Among 11 crystals that contain aluminium, we look for a bulk modulus of 66 GPa, within 6 GPa. Calculations with PET-OMat-S in UPET handle one candidate at a time.

The following table shows the formation energy of each candidate. These values come from earlier calculations.

```
candidate,formation energy (eV/atom)
AlCuSn (Ima2),0.01
Al4As3N (Pmm2),-0.53
Al2InSb2As (Imm2),-0.21
YAl2SiGe (P-3m1),-0.40
Al3Ga3As2N4 (Pmm2),-0.51
AlIn6Sb5As2 (R3m),-0.14
Y2Sc3AlN6 (Pmmm),-1.62
Al4NiIrRu2 (R-3m),-0.78
AlIn2BiAs2 (Cm),-0.16
Al4AsP3 (P6_3mc),-0.59
TaAlRu2 (Heusler),-0.72
```

In earlier results for crystals that contain aluminium, those with a higher formation energy mostly had a lower bulk modulus. This rule shapes which candidate comes next. The first calculation is for Al4As3N. It yields 79 GPa. That is too high, so the next candidate should have a higher formation energy. The choice is YAl2SiGe, whose formation energy is -0.40 eV/atom. It gives 71 GPa. YAl2SiGe meets the target with 71 GPa. That took two runs.